Candidates are 8 crystals that contain niobium. Want density of states near the Fermi level at 0.674 states/eV per atom, within 0.010 states/eV per atom. PBE in SIESTA 5.4.2, one at a time. Known from earlier runs: the mean nearest-neighbour distance of each candidate. See the table.

```
candidate,mean nearest-neighbour distance (Å)
TaNbN2 (C2/m),2.1539
CaNb2PbO6 (P4/mmm),2.1829
Ta2Nb2VN5 (C2/m),2.1503
Ti3NbSi2Ge2 (Pmm2),2.7079
NbRh3 (Cu3Au type),2.7559
NbP (zinc blende),2.4200
Nb3Os (Pm-3n),2.6608
KScNb2O6 (P4/mmm),2.1498
```

For crystals that contain niobium, a larger mean nearest-neighbour distance mostly goes with a higher density of states near the Fermi level. That is from earlier results. We use it to pick the next candidate. First candidate: CaNb2PbO6. Density of states near the Fermi level: 0.337 states/eV per atom. Under target, so larger mean nearest-neighbour distance next. Candidate Nb3Os, mean nearest-neighbour distance 2.6608 Å. Result: 0.671 states/eV per atom. This is the crystal we were looking for. The search ends.